## Finding the strain along [001] under uniaxial stress at which BeBr2 (Ibam) reaches a set maximum zone-centre phonon frequency without LO shift

The maximum zone-centre phonon frequency without LO shift of BeBr2 (Ibam) should reach 582.92 cm⁻¹ within 1.00 cm⁻¹. The strain along [001] under uniaxial stress is varied to find the point. Method: PBE+D3(BJ), program: VASP 6.6.1. The available settings are -3, -1.5, 0, +1.5 and +3 %. No others can be run.

Starting point: 0 %. Result: 590.31 cm⁻¹. This is too high. One run does not show which way to go, so a second run is made at +1.5 %. It gives 584.90 cm⁻¹.

Right direction, too short a step. Next: +3 %. Result: 579.55 cm⁻¹. No setting reaches the target of 582.92 cm⁻¹. The neighbouring settings +1.5 % and +3 % give results on either side of it. Neither result is within the tolerance. The closer one is +1.5 %, with 584.90 cm⁻¹. A straight line between the two results reaches the target at about +2.1 %.

Each run from the steps above is listed here. The order is the order of the runs.

```
strain (%)  max. phonon at Γ, no LO shift (cm⁻¹)
0                                         590.31
1.5                                       584.90
3                                         579.55
```